Which of these 10 crystals of four elements has a maximum zone-centre phonon frequency without LO shift of 525.5 cm⁻¹, to within 20.0 cm⁻¹? We work through them one at a time with LDA in the unnamed plane-wave code. The table below lists the volume per atom of each candidate, taken from earlier calculations.

```
candidate   structure  volume per atom (Å³)
La2TiMnO6       Fm-3m                 10.99
ZrTiSiN           R3m                 13.49
GaBiTeO2         I4mm                 16.75
SrBiClO2         Cmcm                 18.63
YBiTeO2          I4mm                 18.64
Al6Sb3As2P       P3m1                 24.87
Mg2HgSeS2          Cm                 23.75
LiTlSO         P4/nmm                 15.11
LuAl2BiO6      P4/mmm                  9.87
GaIn3SbP3         R3m                 25.35
```

Earlier results for crystals of four elements show that those with a larger volume per atom mostly have a lower maximum zone-centre phonon frequency without LO shift. We use this to guide the choice among the candidates.

We begin with GaIn3SbP3 and obtain 316.0 cm⁻¹. Too low. The next candidate is YBiTeO2, with a smaller volume per atom of 18.64 Å³, and it gives 476.7 cm⁻¹. The linear estimate says a volume per atom of about 16.60 Å³. We pick GaBiTeO2, whose volume per atom of 16.75 Å³ is the closest available, and obtain 491.1 cm⁻¹. That is too low, so next we take a crystal with a smaller volume per atom: LiTlSO, whose volume per atom is 15.11 Å³. It gives 525.6 cm⁻¹. That is close enough to 525.5 cm⁻¹, and this crystal is the one we were after.